Calculations with PBEsol in the unnamed code determine at which biaxial strain in the (111) plane the maximum zone-centre phonon frequency without LO shift of Zn3BeTe4 (P-43m) comes to 424.14 cm⁻¹ within 0.50 cm⁻¹. The available settings are limited to -0.75, 0, +0.75 and +1.5 %.

At -0.75 %, the first calculation yields 436.85 cm⁻¹.

Because the first run already sits at the end of the available range and its result is too high, the search continues on the one remaining side with +0.75 %, which yields 425.16 cm⁻¹.

Since the previous step falls short, we proceed in the same direction to +1.5 %, which yields 423.84 cm⁻¹.

The search therefore ends after three runs, since the result falls within the tolerance.